Which of 13 crystals that contain aluminium has a band gap of 0.998 eV, within 0.060 eV? Candidates are calculated one at a time with B3PW91 in PySCF. The structures were relaxed beforehand with r2SCAN.

Known mean atomic mass for all candidates:

```
candidate,structure,mean atomic mass (u)
Al3BSb2As2,Amm2,60.6
AlGaIn2P4,P-4m2,56.3
Al3SbAsP,P3m1,51.4
Al4As3P,Amm2,45.5
Al3BiSbAs,P3m1,81.1
Al4SbP3,Amm2,40.3
Al4SbAs3,P3m1,56.8
Al2Ga2SbAs3,P3m1,67.5
AlGaIn2N4,P-4m2,47.8
AlGaIn2As4,P-4m2,78.3
AlInSbP,Pmm2,73.6
AlGaIn2Sb4,P-4m2,101.7
AlB3Sb4,P-43m,68.3
```

For crystals that contain aluminium, the band gap is mostly smaller where the mean atomic mass is higher, according to earlier results. The next candidate is chosen on this basis.

First, Al4SbP3 is calculated. Its band gap is 1.454 eV. The result lies above the target, so the search moves to a higher mean atomic mass. Al3SbAsP, at 51.4 u, gives 1.556 eV. For Al3SbAsP, the result moved the wrong way despite its mean atomic mass, so the rule of thumb is not exact. The search goes on. Since the value is too high, the next candidate is AlB3Sb4, whose mean atomic mass is higher (68.3 u). Result: 1.009 eV. With this crystal the target 0.998 eV is met, and the search ends after three runs.